We want to know at which biaxial strain in the (0001) plane the density of states near the Fermi level of HfMoCN (P3m1) comes to 0.415 states/eV per atom, allowing a deviation of 0.008 states/eV per atom. Calculations with PBEsol in Quantum ESPRESSO give the answer. Keep in mind that the settings are fixed in advance. Only -1.5, 0, +1.5 and +3 % can be used.

A first calculation at 0 % yields 0.357 states/eV per atom. That is too low. To find out which way to move, a second run at +1.5 % is needed. It gives 0.417 states/eV per atom. This meets the tolerance, and the search finishes.